## Na3LiICl3 (R3m): the biaxial strain in the (0001) plane at which a target volume per atom is reached

It is to be determined at which biaxial strain in the (0001) plane a volume per atom of 22.97 Å³ ± 0.06 Å³ is obtained for Na3LiICl3 (R3m). PBEsol calculations are run in VASP for this. Runs can be performed at the following settings only: -1, 0, +1 and +2 %.

At +1 %, a value of 23.39 Å³ is found in the first run.

Because stretching a crystal usually gives it more volume, a value that is too high indicates on which side the next setting should lie. The setting 0 % was taken and yielded 23.12 Å³.

Linear estimation from the last two runs points to about -0.6 %, so -1 % is used as the nearest setting. This yields 22.84 Å³.

A setting that meets the tolerance was not found. The results at -1 % and 0 %, which are neighbours among the available settings, lie on either side of 22.97 Å³, and the one at -1 % is closest, with 22.84 Å³. By linear interpolation, 22.97 Å³ would be reached at about -0.5 %.

The runs described in this section are listed below in chronological order.

| strain (%) | volume per atom (Å³) |
|---|---|
| 1 | 23.39 |
| 0 | 23.12 |
| -1 | 22.84 |